## Selecting from crystals that contain scandium a crystal with a chosen effective electron mass

Here the search runs over 14 crystals that contain scandium. The aim is an effective electron mass of 0.42 mₑ, within 0.03 mₑ, and each candidate is calculated separately with PBE in CP2K. Earlier calculations give the band gap of every candidate. These values are collected in the following table.

| candidate | band gap (eV) |
|---|---|
| ScInN2 (Cm) | 1.46 |
| ScGaO3 (R3m) | 1.94 |
| Sc2Al2InN5 (R-3m) | 0.89 |
| ScTaPb2O6 (Pmm2) | 2.55 |
| Y3Sc2InN6 (P2/m) | 0.59 |
| ScAlIn2N4 (Cmmm) | 0.76 |
| LaScAl2O6 (P4/mmm) | 1.91 |
| ScAlGa2N4 (Pm) | 2.60 |
| Sc4Al2GaN7 (R3m) | 0.69 |
| Sc2HfPbO6 (Pmn2_1) | 3.07 |
| LaLuYScO6 (R3) | 4.02 |
| LaScAl2O6 (P2_1/c) | 3.65 |
| ScAl2N3 (Cm) | 3.56 |
| ScAl3O6 (Pm) | 2.97 |

For crystals that contain scandium, previous results indicate that the band gap and the effective electron mass tend to rise together, those with a larger band gap mostly having a larger effective electron mass. We use this to pick candidates.

The first candidate is Y3Sc2InN6, whose effective electron mass comes out as 0.27 mₑ. Too low. Following the rule of thumb, we choose Sc2Al2InN5, whose band gap of 0.89 eV is larger, and find 0.42 mₑ. Since the result is within the tolerance, the search has found its crystal.